The question is which of 13 crystals of space group Cm that contain sulfur has a minimum direct gap of 1.48 eV, within 0.03 eV. The minimum direct gap is calculated for one candidate at a time with PBE+D3(BJ) in GPAW 26.7.0.

From earlier calculations, the volume per atom of each candidate is already known:

| candidate | volume per atom (Å³) |
|---|---|
| Al8Se5S3 | 23.47 |
| HfPtSe3S | 21.75 |
| Ga7InSe4S4 | 23.81 |
| W4TeS7 | 18.41 |
| Mo4SeS7 | 17.56 |
| ZrHfSe2S2 | 22.96 |
| ZrSnSe3S | 24.50 |
| Ga4In2Se3S3 | 24.57 |
| PtSn2Se4S2 | 22.78 |
| Sn3Se5S | 24.99 |
| Hf5Se7S3 | 23.56 |
| WMoSe3S | 19.10 |
| YBi2SbS6 | 24.89 |

Among crystals of space group Cm that contain sulfur, the earlier results show a trend: a larger volume per atom mostly comes with a smaller minimum direct gap. This tells us where to look.

1. The first candidate is Hf5Se7S3, with a minimum direct gap of 0.56 eV.
2. Too low, so the next choice is W4TeS7, whose volume per atom is smaller at 18.41 Å³. The result is 1.48 eV.

So this is the one, and the search ends after two runs.